The question addressed here is at which biaxial strain in the (10-10) plane the minimum optical phonon frequency of Ti (P6/mmm) equals 152.73 cm⁻¹ to within 1.00 cm⁻¹. Calculations with r2SCAN in the unnamed plane-wave code are used to answer it. The available runs are restricted to the settings 0, +1, +2 and +3 %.

A first calculation at +2 % gives 139.67 cm⁻¹.
The value is too low, but one run alone does not indicate the direction of change, so a second run follows at +3 %, giving 131.59 cm⁻¹.
Drawing a straight line through the two most recent results gives about +0.4 % for the target. The run at 0 %, the nearest available setting, gives 153.37 cm⁻¹.
The result agrees with the target of 152.73 cm⁻¹ within the tolerance, so no further run is needed.